Task: among 10 crystals with the antifluorite structure, identify one whose minimum optical phonon frequency is 205.09 cm⁻¹ to within 6.00 cm⁻¹. The minimum optical phonon frequency is obtained with PBEsol calculations in Quantum ESPRESSO, one crystal at a time.

The candidates and their volumes per atom, as found in earlier calculations, are given in the table.

| candidate | volume per atom (Å³) |
|---|---|
| Rb2Te | 49.94 |
| Ta2Ni | 16.94 |
| Ca2C | 19.91 |
| Rb2Se | 41.84 |
| Rb2S | 37.23 |
| Be2C | 6.67 |
| Ru2P | 13.77 |
| V2Co | 13.69 |
| Rb2O | 24.94 |
| Cu2C | 9.87 |

We are guided by earlier results for crystals with the antifluorite structure: where the volume per atom is larger, the minimum optical phonon frequency is mostly lower. Candidate 1 is Rb2O, with a minimum optical phonon frequency of 106.37 cm⁻¹. The result is too low, so a crystal with a smaller volume per atom comes next: Ta2Ni, with a volume per atom of 16.94 Å³. It gives 160.23 cm⁻¹. A linear estimate from the last two results gives a volume per atom of roughly 10.28 Å³. The closest remaining candidate is Cu2C, at 9.87 Å³, which gives 219.30 cm⁻¹. The linear estimate for the volume per atom is about 11.57 Å³. The nearest candidate left is V2Co (13.69 Å³), giving 218.48 cm⁻¹. Too high. We therefore take Ru2P, whose volume per atom is larger (13.77 Å³), and obtain 207.29 cm⁻¹. This crystal therefore meets the requirement, which ends the search.